The density of crystals of space group C2/m that contain sulfur and the search for a set value

Goal: a density of 9.785 g/cm³, within 0.200 g/cm³. Candidates: 11 crystals of space group C2/m that contain sulfur. Method: GFN1-xTB in tblite, one candidate per run. Each candidate has a known mean atomic mass, as follows:

```
candidate  mean atomic mass (u)
CoMo2S4                   54.15
Ti2MoSnS8                 47.24
Nb5Se2S2                  76.29
WSeS                      98.29
ZrTi2MoS8                 44.95
WMoS4                     68.01
Ti2NbMoS8                 45.09
Ti3SiS8                   35.68
Zr2HfWS8                  66.77
Pt2Se3S                  109.86
TiMo2SnS8                 51.25
```

Earlier results for crystals of space group C2/m that contain sulfur show that a higher mean atomic mass mostly goes with a higher density. This guides the choice. We calculate WSeS first. It gives 9.114 g/cm³. Since the result is too low, we choose a crystal with a higher mean atomic mass. This is Pt2Se3S, at 109.86 u. Its result is 9.751 g/cm³. So this is the crystal we were looking for.